The task is to find the biaxial strain in its plane at which GaInSeS (single layer) has a film height of 4.94 Å, within 0.01 Å. The runs use PBEsol in SIESTA 5.4.2. The calculations can be done at -1.5, 0, +1.5 and +3 % and at no other setting.

The first run is at 0 %. It gives 5.06 Å. Too high. A single run cannot tell which way to go. The next run is at +3 %: 4.95 Å. This lies within the tolerance. The search ends.